To find the strain along [0001] under uniaxial stress at which FeNi5 (P-3m1) had a density of 8.712 g/cm³, within 0.010 g/cm³, a series of PBE calculations was run in VASP. Only the settings -2.4, -1.2, 0, +1.2 and +2.4 % were available for the runs.

At 0 %, the first run gave 8.776 g/cm³.
The result up to this point had been too high. As stretching a crystal usually lowers its density, +2.4 % lay on the side that should correct this, and it gave 8.655 g/cm³.
Drawing a straight line through the last two results placed the target near +1.3 %. The closest setting available was +1.2 %, and it gave 8.717 g/cm³.
The result lay within the tolerance of the target, so the search for 8.712 g/cm³ was complete after three runs.